Using LDA in CP2K, the density of states near the Fermi level is calculated for one candidate after another, in order to find which of 9 films with (110) faces that contain silicon reaches 0.64 states/eV per atom within 0.01 states/eV per atom. Earlier calculations provide the mean nearest-neighbour distance for every candidate, as shown below.

```
candidate,crystal structure,film,mean nearest-neighbour distance (Å)
MoSiGe(110),I4mm,11.5 Å,2.5444
ZrTiSi2Ge2(110),F222,4.3 Å,2.5235
CoNiSi4(110),I4_1/amd,3.8 Å,2.2630
Al2Ni3Si(110),–,"12 Å, Si at the surface",2.3889
MoSi2(110),I4/mmm,4.6 Å,2.4966
Si2Sn(110),I4_1/amd,3.5 Å,2.3965
NiSi(110),Pmmn,8.8 Å,2.2718
SiSn2(110),–,"12 Å, Si at the surface",2.7917
TiMoSi4(110),F222,8.1 Å,2.4594
```

Since earlier results for films with (110) faces that contain silicon show that a larger mean nearest-neighbour distance mostly accompanies a higher density of states near the Fermi level, this relation serves as a guide in choosing among the candidates.

The search begins with ZrTiSi2Ge2(110). Its density of states near the Fermi level is calculated to be 0.51 states/eV per atom.

The result lies below the target. The next choice is therefore MoSiGe(110), whose mean nearest-neighbour distance of 2.5444 Å is larger. Its result is 0.52 states/eV per atom.

The value is too low. Taking SiSn2(110) next, whose mean nearest-neighbour distance is 2.7917 Å and thus larger, gives 0.73 states/eV per atom.

Since the required mean nearest-neighbour distance should lie between 2.5444 Å and 2.7917 Å, as the results and the guiding rule indicate, and since no untried candidate has a mean nearest-neighbour distance in that interval, the search closes without a result. The closest value found was SiSn2(110)'s, 0.73 states/eV per atom.